The question here is which of 10 crystals that contain selenium has a shear modulus of 22 GPa, within 1 GPa. We calculate the shear modulus for one candidate at a time with PET-OMAD-S in UPET. From previous calculations, we already know the volume per atom of every candidate. They are listed below.

```
candidate,volume per atom (Å³)
MgPb3Se2S2 (Cm),24.973
Mg4Te2SeS (Amm2),28.491
KAu3Se2 (P-3m1),26.696
ZnSnSeC (I2_12_12_1),19.139
Zn4Se3S (P-4m2),21.541
MgHgSe2 (P-4m2),27.399
Hg5Se4S (I-4m2),28.100
Zr2Si2SeS (P4mm),17.272
ZnCdSeS (R3m),23.519
AgSe3 (P4/mmm),21.816
```

Among crystals that contain selenium, a larger volume per atom has mostly gone together with a lower shear modulus in earlier results, which helps guide the choice here. We start with Zn4Se3S, which gives 30 GPa. Too high, so the next candidate should have a larger volume per atom. We take ZnCdSeS (23.519 Å³) and get 22 GPa. With 22 GPa, ZnCdSeS is within range of 22 GPa. The search needed two runs.